Target mean nearest-neighbour distance among crystals of space group P-3m1 that contain palladium

The question here is which of the 12 crystals of space group P-3m1 that contain palladium comes to a mean nearest-neighbour distance of 2.47 Å, to within 0.03 Å. Calculations are done one candidate at a time, with PBEsol in VASP.

The mean atomic mass of each candidate is already known and is listed below.

<table>
<tr><th>candidate</th><th>mean atomic mass (u)</th></tr>
<tr><td>Na2PdGeO4</td><td>36</td></tr>
<tr><td>K2PdC2</td><td>42</td></tr>
<tr><td>NiPd</td><td>83</td></tr>
<tr><td>Cs2PdC2</td><td>79</td></tr>
<tr><td>Rb2PdC2</td><td>60</td></tr>
<tr><td>Co2NiPdSn4</td><td>95</td></tr>
<tr><td>Fe3Pd</td><td>68</td></tr>
<tr><td>Na2PdC2</td><td>35</td></tr>
<tr><td>Ag3Pd2</td><td>107</td></tr>
<tr><td>Co3Pd</td><td>71</td></tr>
<tr><td>PdIr</td><td>149</td></tr>
<tr><td>Li2PdC2</td><td>29</td></tr>
</table>

Among crystals of space group P-3m1 that contain palladium, a higher mean atomic mass has mostly gone with a larger mean nearest-neighbour distance in earlier results. The search used this as a guide.

The first candidate is Na2PdGeO4, with a mean nearest-neighbour distance of 2.09 Å. The value is below the target, so NiPd is chosen for its higher mean atomic mass of 83 u. Its result is 2.50 Å. This crystal is therefore the one sought, and the search ends here.